Identification of a crystal with a prescribed effective electron mass among crystals of space group Pmm2

Which of 10 crystals of space group Pmm2 has an effective electron mass of 0.435 mₑ, within 0.020 mₑ, is examined here with PBEsol in the unnamed plane-wave code, the effective electron mass being calculated for one candidate at a time. Earlier calculations provide the band gap for each candidate, as summarized below.

| candidate | band gap (eV) |
|---|---|
| HfTiSn2O6 | 1.45 |
| SrCaAsI | 0.64 |
| YAlAsP | 0.47 |
| MnCd3Se4 | 0.56 |
| Ba2SrHf3O9 | 3.61 |
| MnCd3Te4 | 0.90 |
| MnCd3S4 | 0.88 |
| TaPb2BiO6 | 1.36 |
| LaNbPb2S2O4 | 1.33 |
| BaSrZrTiO6 | 2.44 |

Among crystals of space group Pmm2, a larger band gap has been found in earlier results to go mostly with a larger effective electron mass, and the selection was guided accordingly.

1. A value of 0.544 mₑ is found for the first candidate, TaPb2BiO6.
2. The result lies above the target. Accordingly, LaNbPb2S2O4, whose band gap of 1.33 eV is smaller, is calculated next and gives 0.417 mₑ.

This crystal meets the target within the tolerance and is thus the one being looked for.